# The volume per atom of Ta3WC4 (R-3m) as a function of strain along [0001] under uniaxial stress

The aim was to find the strain along [0001] under uniaxial stress at which the volume per atom of Ta3WC4 (R-3m) came to 10.86 Å³, within 0.01 Å³. The runs used PET-MAD-S 1.6 in UPET 0.3.1. Only a fixed set of settings was available for the simulations: -2, -1, 0, +1 and +2 %.

The search began at 0 %, which gave 10.90 Å³. With the current value too high, the search drew on a basic fact: stretching a crystal usually gives it more volume. Following it, the next run was made at -2 % and gave 10.82 Å³. Fitting a straight line to the last two runs gave an estimate of about -1.0 %. The closest available setting was -1 %, and it yielded 10.86 Å³. This matched 10.86 Å³ closely enough, and the search was complete.

Each run mentioned above is listed here in the order in which it was done.

```
strain (%)  volume per atom (Å³)
0                          10.90
-2                         10.82
-1                         10.86
```